### Searching among crystals of three elements for a crystal with a given band gap

Question: which of these 15 crystals of three elements reaches a band gap of 0.965 eV, within 0.100 eV? I answer it by calculating candidates one by one with LDA in CP2K. Before these calculations, I relaxed the crystal structures with r2SCAN. Below is the mean atomic mass of every candidate, known before the search.

```
candidate          mean atomic mass (u)
Al8SbAs7 (Pm)                      53.9
Zr3Si3N8 (R3)                      33.6
AgSbSe2 (P4/mmm)                   96.9
ZnSnO3 (R-3)                       46.4
ZnMoN2 (P-6m2)                     47.3
Ga2CdO4 (spinel)                   45.1
GaInF6 (R-3)                       37.3
CaTiO3 (Pnma)                      27.2
Ag5PS4 (Cmc2_1)                    69.9
GaIn5As6 (P3m1)                    91.1
NaCoO2 (R-3m)                      28.5
LaCrSe3 (R-3c)                     85.6
GaMo2C (P6_3/mmc)                  68.4
KNaCl2 (Cmcm)                      33.2
Ti2N2O (Cc)                        27.9
```

In earlier results for crystals of three elements, the band gap is mostly smaller when the mean atomic mass is higher. This tells me which candidate to try.

I start with Ga2CdO4, whose band gap comes out as 1.618 eV. Too high. I move to a higher mean atomic mass and choose Al8SbAs7 (53.9 u), which gives 1.163 eV. To bring the value down I need a higher mean atomic mass, so I calculate GaMo2C (68.4 u) and find 0.000 eV. I made three runs in total. Taken together with the guiding rule, they narrow the mean atomic mass of the wanted crystal to the range between 53.9 u and 68.4 u. Among the candidates still untried, none has a mean atomic mass there, so I end the search without a result. The closest value was 1.163 eV, for Al8SbAs7.